Picking a crystal with a set maximum zone-centre phonon frequency without LO shift from crystals that contain zirconium

The question is which of 11 crystals that contain zirconium has a maximum zone-centre phonon frequency without LO shift of 708.87 cm⁻¹, within 20.00 cm⁻¹. The maximum zone-centre phonon frequency without LO shift is calculated with PET-MAD-S 1.6 in UPET, one candidate at a time. For each candidate, the volume per atom is available from earlier calculations:

| candidate | structure | volume per atom (Å³) |
|---|---|---|
| ZrTi2VSi8 | Amm2 | 14.4 |
| Zr2TiN3 | C2/m | 11.3 |
| Zr2HfAl2N5 | R-3m | 10.6 |
| Zr2Hf2C3N | R-3m | 12.6 |
| Zr2HfV2N5 | R-3m | 10.7 |
| ZrH | P4_2/mmc | 13.2 |
| ZrTi2VSi4 | Pmm2 | 15.3 |
| Zr2MoN | P6_3/mmc | 16.1 |
| Zr2GeSn | P3m1 | 24.0 |
| Zr5HfC3N3 | Cm | 12.5 |
| Zr2GaSb3 | P-4m2 | 22.7 |

To pick the next candidate, it helps that earlier results for crystals that contain zirconium show the maximum zone-centre phonon frequency without LO shift mostly falling as the volume per atom rises: a larger volume per atom tends to mean a lower maximum zone-centre phonon frequency without LO shift.

Starting with Zr2Hf2C3N, the result is 648.06 cm⁻¹. The value falls short, so the choice falls on Zr5HfC3N3, which has a smaller volume per atom of 12.5 Å³. It gives 682.41 cm⁻¹. Since the result is below the target, I picked Zr2TiN3, with a smaller volume per atom of 11.3 Å³, and got 538.19 cm⁻¹. That moved away from the target for Zr2TiN3, so the rule based on volume per atom clearly has limits. To bring the value up, Zr2HfAl2N5 is next, as its volume per atom is smaller (10.6 Å³). The result is 718.46 cm⁻¹. Close enough: this is the crystal that was wanted.